### Adjustment of pressure to reach the required volume per atom of Li6BrF5 (P2/m)

At which pressure does the volume per atom of Li6BrF5 (P2/m) come to 10.55 Å³, within 0.09 Å³? Calculations with PBE in VASP 6.6.1 answer this. The accessible settings are limited to 0, 2, 4 and 6 GPa.

Starting at 0 GPa, the calculation gives 11.33 Å³. The current value is too high. Since pressure lowers the volume per atom, the next run uses 4 GPa. It gives 10.34 Å³. Since the target falls between the values at 0 GPa and 4 GPa, 2 GPa is chosen next. Result: 10.78 Å³. The results for the adjacent settings 2 GPa and 4 GPa enclose 10.55 Å³, yet each lies outside the tolerance. The closest result belongs to 4 GPa and amounts to 10.34 Å³. Joining the two results by a straight line gives an estimate of about 3.0 GPa for the target.